Using VASP and PBE+D3(BJ), the change in volume per atom is calculated for candidates from a set of 13 point defects in crystals that contain bismuth, one at a time, until a value within 0.10 % of -1.93 % is found.

The distance to the site's neighbours of each candidate, known from earlier calculations, is listed below.

| candidate | crystal structure | defect | mean distance to neighbours (Å) |
|---|---|---|---|
| SnBi2Sb2Te7 | P-3m1 | 16.7% Si | 2.92 |
| Bi2Sb4Te9 | P-1 | I-doped, cell of 30 atoms | 3.22 |
| Bi2Se3 | Pnma | 6.25% Cr | 2.86 |
| PdBi2 | I4/mmm | Sb-doped, −1.2% biaxial strain in the (001) plane, cell of 27 atoms | 3.32 |
| BiTe | P-3m1 | As-doped, cell of 36 atoms | 2.99 |
| Bi2Te3 | R-3m | 7.14% Pb | 3.20 |
| MnBi2Te4 | R-3m | Cu-doped, cell of 28 atoms | 2.82 |
| BiSb5Te6 | P3m1 | Sn-doped, cell of 36 atoms | 3.11 |
| Al2Cu2Bi2S3Cl8 | P6_3/m | Sb-doped, cell of 34 atoms | 2.61 |
| Bi2Sb2Se3S3 | Pm | 8.33% P | 2.67 |
| In2BiSbTe6 | Cm | Cd-doped, cell of 30 atoms | 3.01 |
| BiSBr | Pnma | I-doped, cell of 24 atoms | 3.09 |
| Bi2TeSe2 | R-3m | Sb-doped, cell of 35 atoms | 3.16 |

In earlier results for point defects in crystals that contain bismuth, crystals with a larger distance to the site's neighbours mostly also had a larger change in volume per atom, and this is used to direct the search.

1. Run 1, Bi2Se3 with 6.25% Cr: -1.21 %.
2. To lower the result, Cu-doped MnBi2Te4 is chosen, whose distance to the site's neighbours is smaller (2.82 Å). Its value is -1.84 %.

This is the crystal that was looked for. No further candidates are examined.